# Tuning the minimum direct gap of AlHO2 (Pmn2_1) through the biaxial strain in the (001) plane

The question here is which biaxial strain in the (001) plane brings the minimum direct gap of AlHO2 (Pmn2_1) to 6.440 eV within 0.050 eV. It is answered with PBEsol calculations in Quantum ESPRESSO. At settings other than -1.5, 0, +1.5 and +3 %, no runs could be done.

The search begins at 0 %, and the result there is 6.106 eV. Too low so far, and with only one run the direction is not known. A second run at +1.5 % gives 5.747 eV.

A straight line through the last two runs reaches the target at about -1.4 %. The nearest available setting is -1.5 %, which gives 6.413 eV. The result lies close enough to 6.440 eV to count as a match, and the search stopped here.